So here's the problem: for TiB2 (P6/mmm), what share of Ti replaced by Zr gives a Debye temperature of 928 K, to within 20 K? We'll work it out with PET-OMAD-S calculations in UPET. Runs exist for 0, 33.3, 66.7 and 100 %. Those are the only settings we can pick from.

So first we try 33.3 %. That gives 1031 K.

We're above the target, and from one run we can't see which way to go. The next run, at 66.7 %, gives 939 K.

That is within the tolerance, so the search ends here, after two runs.